Task: find the thickness of a film with (110) faces that gives GaP (zinc blende) a minimum direct gap of 2.040 eV, within 0.020 eV. The answer comes from PBE calculations done in VASP. The available settings are 3.9, 7.8, 11.7 and 15.6 Å, and no others can be run.

The first run, at 11.7 Å, gives 1.758 eV.

The value is too low. With only one run the direction is unknown, so the next run is at 3.9 Å. It gives 2.052 eV.

This is within the tolerance, and the search ends after two runs.